For 11 crystals of four elements, the question is which one reaches a longitudinal speed of sound of 5.177 km/s within 0.100 km/s. One candidate after another is calculated with PBEsol, using VASP. For all candidates, the mean atomic mass is known already, as listed here.

| candidate | mean atomic mass (u) |
|---|---|
| ScTaPb2O6 (Amm2) | 73.6 |
| ScAl2InN4 (P-42m) | 33.7 |
| Mg3Zn3Te2Se4 (Cm) | 70.0 |
| HfTiNi2Sn2 (P-4m2) | 96.9 |
| Hf2GeSnO8 (Cmm2) | 56.4 |
| InB2Sb2As (Imm2) | 75.8 |
| Sr2BN2Cl (R-3m) | 41.6 |
| InBSbN (R3m) | 65.3 |
| AlGa2In3P6 (C222) | 58.1 |
| Al4Ga2As5P (P3m1) | 54.4 |
| Na2AlGaO4 (C2/m) | 25.8 |

Earlier results for crystals of four elements show that those with a higher mean atomic mass mostly have a lower longitudinal speed of sound, and this guides the choice.

1. First in line is ScAl2InN4. Its calculated longitudinal speed of sound is 7.620 km/s.
2. Too high a result leads to InB2Sb2As, a candidate with a higher mean atomic mass (75.8 u). The calculation gives 5.085 km/s.

With this value inside the tolerance, the search is complete after two runs.